## Determination of the biaxial strain in the (001) plane that yields a prescribed mean nearest-neighbour distance in CrAlB3 (Cm)

A sequence of runs with PBEsol in VASP is carried out to identify the biaxial strain in the (001) plane at which the mean nearest-neighbour distance of CrAlB3 (Cm) equals 1.9177 Å within 0.0020 Å. The settings considered here are restricted to -3, -2, -1 and 0 %.

Starting at 0 %, the calculation gives 1.9419 Å. It is known that stretching a crystal usually moves its atoms apart. With the current value too high, the calculation was therefore repeated at −1 %, which yielded 1.9290 Å. A linear estimate from the last two runs places the target near −1.9 %. The closest setting available is −2 %, and it yields 1.9166 Å. The result is therefore sufficiently close to the target of 1.9177 Å, and no further runs were needed.